## Search over biaxial strain in the (001) plane for the volume per atom of NiPtIr2Si4 (Pm)

The question was at which biaxial strain in the (001) plane the volume per atom of NiPtIr2Si4 (Pm) reached 13.86 Å³, within 0.02 Å³. It was answered with PET-OMat-S calculations in UPET. Runs were available for -3, -2, -1 and 0 %, and only for these.

The first run, at 0 %, gave 14.30 Å³.
It is known that stretching a crystal usually gives it more volume. With the value too high, -1 % was chosen next and gave 14.15 Å³.
Taking a straight line through the previous two runs, the target lay at about -2.9 %. -3 % was the nearest setting available and gave 13.85 Å³.
The result lay within the tolerance of the target, so no further runs were made.